SrRu2PbO6 (I-42m): strain normal to the plane controlled by biaxial strain in the (110) plane

Which biaxial strain in the (110) plane gives SrRu2PbO6 (I-42m) a strain normal to the plane of 2.3 %, to within 0.2 %? PBEsol runs in Quantum ESPRESSO settle this. Runs are possible only at the following settings: -2, -1, +1 and +2 %.

A first run at -1 % yields 1.0 %.
The result so far is too low. As a crystal that is stretched in a plane usually gets thinner across it, the search moves to -2 %, which yields 2.2 %.
This lies within the tolerance of the target, so no further run is needed. Total: two runs.